# NbWSi2Ge2 (C2/m): mean nearest-neighbour distance against thickness of a film with (100) faces

NbWSi2Ge2 (C2/m): vary thickness of a film with (100) faces until the mean nearest-neighbour distance is 2.58 Å (tolerance 0.01 Å). Calculated with r2SCAN using VASP 6.6.1. Runs are available only at 4.1, 8.1, 12.2 and 16.3 Å.

Initial setting 4.1 Å, result 2.53 Å. Result of the first run is below the target. That run already sat at the limit of the range, so the search can only move one way. 8.1 Å gives 2.58 Å. This is within the tolerance around the target of 2.58 Å, so the search ends here after two runs.